This part of the report searches 11 films that contain tungsten for one with a net spin moment per atom of 0.60 μB, within 0.03 μB, and the net spin moment per atom of each candidate is calculated in turn with PBEsol in the unnamed code.

The mean nearest-neighbour distance of each candidate is already known from earlier calculations and is listed in the table below.

\begin{tabular}{lrrr}
\hline
candidate & crystal structure & film & mean nearest-neighbour distance (Å) \\
\hline
MnW(010) & Cmm2 & 6.4 Å & 2.5018 \\
MnCo2WP2(100) & Pmn2\_1 & 3.5 Å & 2.2996 \\
CrW2MoN4(010) & Cm & 7.1 Å & 2.0356 \\
MnCo2Ni2Pt2W(110) & – & 8 Å, W at the surface & 2.4460 \\
CuWO4(001) & P2/c & 7.5 Å & 1.8152 \\
NiWO4(110) & P2/c & 3.5 Å & 1.8779 \\
CoW(11-20) & WC type & 8.1 Å & 2.4631 \\
Zr3VW2C6(11-20) & – & 9 Å, V at the surface & 2.1124 \\
VWMo3C5(010) & – & 14 Å, V at the surface & 2.1172 \\
MnGa2Ni4W(100) & – & 8 Å, W at the surface & 2.4716 \\
Mn2Ni5W3(110) & – & 9 Å, Mn at the surface & 2.5214 \\
\hline
\end{tabular}

Since earlier results for films that contain tungsten show that a larger mean nearest-neighbour distance generally comes with a larger net spin moment per atom, this was used as a guide in the search. The first calculation was done for Mn2Ni5W3(110), and the result is 0.73 μB. This is too high, so the next candidate should have a smaller mean nearest-neighbour distance: MnCo2Ni2Pt2W(110), with a mean nearest-neighbour distance of 2.4460 Å, which gives 0.78 μB. This does not fit the rule of thumb, since the result for MnCo2Ni2Pt2W(110) is further from the target, which means that more than the mean nearest-neighbour distance is involved, and the search continues. Because the last result is too high, MnCo2WP2(100) was taken next, as its mean nearest-neighbour distance of 2.2996 Å is smaller, and the calculation gives 0.58 μB. This meets the target of 0.60 μB within the tolerance, so the search ends with this crystal after three runs.